Picking a candidate from crystals with the cubic perovskite structure by minimum direct gap

The question is which of 12 crystals with the cubic perovskite structure has a minimum direct gap of 2.96 eV, within 0.20 eV. We calculate the minimum direct gap one candidate at a time with GLLB-SC in GPAW 26.7.0. The crystal structures had been relaxed beforehand with r2SCAN.

For reference, the known values of mean atomic mass are:

```
candidate  mean atomic mass (u)
CsPbI3                    144.2
CsPbBr3                   116.0
SrSnO3                     50.9
CsHgF3                     78.1
RbPbCl3                    79.8
PbZrO3                     69.3
BaSnO3                     60.8
CaSnO3                     41.4
BaZrO3                     55.3
SrZrO3                     45.4
RbPbBr3                   106.5
CsSnI3                    126.5
```

The choice is guided by earlier results for crystals with the cubic perovskite structure, where a higher mean atomic mass usually came with a smaller minimum direct gap. For the first candidate, SrZrO3, the minimum direct gap is 6.66 eV. The result is above target, so a higher mean atomic mass is called for. CsSnI3 has 126.5 u and comes out at 0.79 eV. A straight line through the last two results puts the target at a mean atomic mass of about 96.5 u. Of the crystals left, RbPbBr3 comes nearest, at 106.5 u, and it gives 2.92 eV. This is the crystal we were looking for, so the search stops after three runs.